The question addressed here is at which pressure the lattice parameter a of GaBN2 (R3m) equals 2.91 Å to within 0.01 Å. Calculations with PET-OMat-S in UPET are used to answer it. The available runs are restricted to the settings 0, 5, 10 and 20 GPa.

A first calculation at 10 GPa gives 2.87 Å. As the current value is too low and pressure usually shortens the lattice parameters, the search moves to 0 GPa. The result there is 2.91 Å. The value is within the tolerance of the target, so the search stops here, after two runs in total.